## Screening crystals that contain cobalt for a chosen Debye temperature

The search covers 12 crystals that contain cobalt, looking for a Debye temperature of 303 K within 6 K. I calculated the Debye temperature for one candidate at a time, with EAM in LAMMPS. For each candidate, the mean atomic mass is already known, as listed below.

| candidate | structure | mean atomic mass (u) |
|---|---|---|
| Fe3CoNi4Pt4 | Pmm2 | 103 |
| Fe2CoNi2 | Imm2 | 58 |
| CoNi3Cu8Ag4 | P3m1 | 73 |
| Fe5Co4Pd | P4/m | 62 |
| CoNi3Ag4 | R3m | 83 |
| CoCu | P4/mmm | 61 |
| Co3AgW2 | R-3m | 109 |
| Fe3CoPt3 | Cm | 116 |
| Ta4Co2WMo | P4/mmm | 140 |
| FeCo3Pt2 | P3m1 | 104 |
| CoNiCuPt | P4mm | 94 |
| Co3CuAg2 | P3m1 | 76 |

A helpful pattern from earlier work on crystals that contain cobalt is that those with a higher mean atomic mass mostly have a lower Debye temperature. We can use that to decide which candidate to try.

For the first run I took Ta4Co2WMo, and the result is 251 K.

This is less than the target, which points toward a lower mean atomic mass. Fe3CoPt3, with 116 u, gives 219 K.

The rule of thumb did not hold for Fe3CoPt3, whose value moved away from the target. The mean atomic mass is only part of the picture, and the search goes on. Since the value falls short, the next candidate is Co3CuAg2, whose mean atomic mass of 76 u is lower. The result is 298 K.

That is close enough to 303 K, so the search stops with this crystal.